The aim is the biaxial strain in the (0001) plane at which ZrTiS4 (P-3m1) has a mean nearest-neighbour distance of 2.509 Å, to within 0.001 Å. Calculations use PBE+D3(BJ) in GPAW. The available settings are 0, +1, +2 and +3 %. No other setting can be run.

Starting at 0 %, the result is 2.487 Å. It is known that stretching a crystal usually moves its atoms apart. Because the current value is too low, the next run used +1 % and obtained 2.494 Å.

By a straight line through the last two runs, the target lies at about +3.1 %. Taking the nearest setting, +3 %, the result is 2.510 Å. Since the result is within the tolerance, the search ends.